The pressure at which AlP (zinc blende) reaches a chosen bulk modulus

The target is a bulk modulus of 93.34 GPa for AlP (zinc blende), with a tolerance of 0.90 GPa, and the setting to be varied is the pressure. The calculations are done with PBEsol in Quantum ESPRESSO. For this question, the available settings are 0, 1.5, 3 and 4.5 GPa. Runs at any setting in between cannot be made.

The initial run is made at 0 GPa and gives 86.71 GPa. The search began at one of the two extreme settings, and the value obtained there was too low. This leaves only the settings on a single side as options, and 1.5 GPa was run next. It gave 92.78 GPa. This is within the tolerance, and the search ends here after two runs.